This search looks for the share of Se replaced by S at which the formation energy of MnIn2AgSe4 (I-42m) comes to -0.332 eV/atom, to within 0.005 eV/atom. PBEsol calculations, run in GPAW 26.7.0. We can compute at 0, 25, 50, 75 and 100 %, and at no setting in between.

Starting at 75 %: -0.377 eV/atom. Result too low, direction unknown. At 100 %: -0.402 eV/atom. Straight-line estimate: 30 %. Next run at 25 %, the nearest available, returns -0.330 eV/atom. This result is close enough to -0.332 eV/atom, and the search ends.